Finding a crystal with a chosen maximum zone-centre phonon frequency without LO shift among crystals of space group Amm2

For a set of 13 crystals of space group Amm2, the task is to find one with a maximum zone-centre phonon frequency without LO shift of 336.90 cm⁻¹, within 10.00 cm⁻¹. Candidates are calculated one by one with MACE-MPA-0+D3(BJ) in MACE.

The table below lists the mean nearest-neighbour distance of every candidate, taken from earlier calculations.

| candidate | mean nearest-neighbour distance (Å) |
|---|---|
| SrCaSn2O6 | 2.13 |
| KLaRu2O6 | 2.11 |
| ZnSiO3 | 1.71 |
| Zr3HfS8 | 2.53 |
| KScHf2O6 | 2.09 |
| Ca2TaBiO6 | 2.01 |
| MgSn3O4 | 2.11 |
| Ba3HfTi2O9 | 2.11 |
| Sr2HfTiO6 | 2.08 |
| HfTiAl4O10 | 1.87 |
| BaSn2PbO6 | 2.18 |
| ZrSnPb2O6 | 2.15 |
| Sr2ZrHfO6 | 2.18 |

Among crystals of space group Amm2, a larger mean nearest-neighbour distance has mostly come with a lower maximum zone-centre phonon frequency without LO shift in earlier results. The search used this to decide which candidate to try.

The first calculation, for KScHf2O6, gives 802.06 cm⁻¹. The value lies above the target. The next candidate, Zr3HfS8, has a larger mean nearest-neighbour distance of 2.53 Å and gives 339.22 cm⁻¹. The result matches the target of 336.90 cm⁻¹ within the tolerance, so this crystal is the one sought.